# Finding the right biaxial strain in the (001) plane for a chosen strain normal to the plane in PaIr3 (Cu3Au type)

At which biaxial strain in the (001) plane does the strain normal to the plane of PaIr3 (Cu3Au type) reach -1.1 %, within 0.2 %? Calculations with PET-MAD-S 1.6 in UPET 0.3.1 can answer this. Runs were possible at a fixed set of settings only. These were -2.4, -1.2, +1.2 and +2.4 %.

A first calculation at -1.2 % gives 1.0 %. The search tries +2.4 % next and gets -2.2 %. The reason for this choice is simple. The value was too high, and a crystal that is stretched in a plane usually gets thinner across it. A linear estimate puts the target at roughly +1.2 %. We try +1.2 %, the nearest setting, and get -1.0 %. The target is reached, and the search ends after three runs.